Reaching a set volume per atom in LaS (rock salt) by changing the share of La replaced by Sc

Target: a volume per atom of 23.012 Å³ for LaS (rock salt), with a tolerance of 0.400 Å³. We vary the share of La replaced by Sc and calculate each case with PBE in CP2K 2026.2. Any run has to use one of 0, 33.3, 66.7 and 100 %. Settings in between are not available.

The first run, at 100 %, gives 17.614 Å³. The first run used a setting at the end of the range. Its result was too low. Only settings on one side remain. The next run uses 66.7 %. It gives 20.409 Å³. Fit a straight line to the last two results and the target lands at roughly 36 %. At 33.3 %, the nearest setting, we get 23.025 Å³. That lands within the tolerance around the target 23.012 Å³, and we stop.